This search identifies, among 12 crystals that contain magnesium, a crystal whose formation energy equals −1.48 eV/atom within 0.07 eV/atom, calculating one candidate at a time (r2SCAN, VASP). Each candidate's mean nearest-neighbour distance, taken from earlier calculations, is listed in the table.

```
candidate          mean nearest-neighbour distance (Å)
MgZnAg6 (P4/mmm)                                  2.86
MgCN2 (I-42d)                                     1.43
MgZnO2 (Cm)                                       1.97
MgAg2GeSe4 (Ama2)                                 2.48
Ca2Mg4Bi3P (P3m1)                                 2.87
MgRh2O4 (spinel)                                  2.01
MgIn2O4 (spinel)                                  2.07
BaMgCl2F2 (Cm)                                    2.26
Mg5Hg3SeS7 (P3m1)                                 2.48
MgAl3InCdS8 (R3m)                                 2.45
Na3YMgSe4 (P-43m)                                 2.73
Mg3CdS4 (Cm)                                      2.46
```

Guided by earlier results, in which crystals that contain magnesium with a larger mean nearest-neighbour distance mostly show a higher formation energy, the search proceeds accordingly.

First, MgAg2GeSe4 is calculated: −0.43 eV/atom. This is too high, so a crystal with a smaller mean nearest-neighbour distance follows: MgZnO2 (1.97 Å), giving −2.30 eV/atom. A straight line through the last two results puts the target at a mean nearest-neighbour distance of about 2.19 Å. Of the remaining candidates, BaMgCl2F2 (2.26 Å) comes nearest and gives −3.26 eV/atom. Contrary to the rule of thumb, BaMgCl2F2 moved the result away from the target. The mean nearest-neighbour distance alone does not decide, and the search goes on. Since the value lies below the target, we turn to Mg3CdS4, whose mean nearest-neighbour distance is larger at 2.46 Å. It gives −1.44 eV/atom. With this result, the crystal matching −1.48 eV/atom is found.